Screening of crystals of space group P4/mbm for a target density

It was to be determined which of 16 crystals of space group P4/mbm has a density of 6.4 g/cm³ within 0.3 g/cm³. Candidates were calculated one after the other using VASP 6.6.1 at the PBE level. The mean atomic mass was available for every candidate in advance and is tabulated below.

```
candidate,mean atomic mass (u)
Ba3C2,87.20
Ga2PdS2,62.00
GaP2,43.89
Ca2SiN2,27.25
BiP2,90.31
Zn2Br3,74.09
Sb2Se3,96.09
Zr3S2,67.56
Na3Cl2,27.97
PtMo2Te2,128.44
Te,127.60
Si,28.09
B3F2,14.09
Nb2SiO2,49.18
CaSc2N2,31.60
Hf2SnTe2,146.18
```

Earlier results for crystals of space group P4/mbm show that those with a higher mean atomic mass mostly have a higher density. This is used to guide the choice of candidates.

1. A first calculation for Hf2SnTe2 gave 10.0 g/cm³.
2. A result above the target was obtained, so Ba3C2 was selected, having a lower mean atomic mass of 87.20 u. The calculation gave 4.9 g/cm³.
3. Drawing a straight line through the previous two results pointed to a mean atomic mass of about 104.55 u. Among those left, Sb2Se3 (96.09 u) was closest. Its result was 6.4 g/cm³.

This crystal is therefore the one that was sought, and the search is ended.